The aim is to establish, by PBEsol calculations in Quantum ESPRESSO 7.5, the biaxial strain in the (001) plane at which the minimum direct gap of Ba2SrTi3O9 (Amm2) equals 2.214 eV to within 0.010 eV. Calculations can only be run at the following settings: -2.4, -1.2, 0, +1.2 and +2.4 %.

At 0 % the result is 2.336 eV. Too high, and the direction is not yet known, so a second point was taken at +2.4 %, giving 2.436 eV.

A straight line through the last two runs suggests -2.9 %. The nearest setting that can be used is -2.4 %, giving 2.211 eV. The value falls within tolerance, which concludes the search after three runs.